Here we search for one setting. What share of Ni replaced by Pt brings the density of Al3Ni2Ru (Cmmm) to 6.6 g/cm³? We accept any result within 0.2 g/cm³. The runs use VASP with r2SCAN. Runs are possible at 0, 25, 50, 75 and 100 %, and at no other setting.

Our starting point is 25 %. There the value is 8.0 g/cm³.

That is too high. One run does not tell us which way to go. So we make a second run, at 0 %. It gives 6.7 g/cm³. That meets the tolerance. No further runs are needed.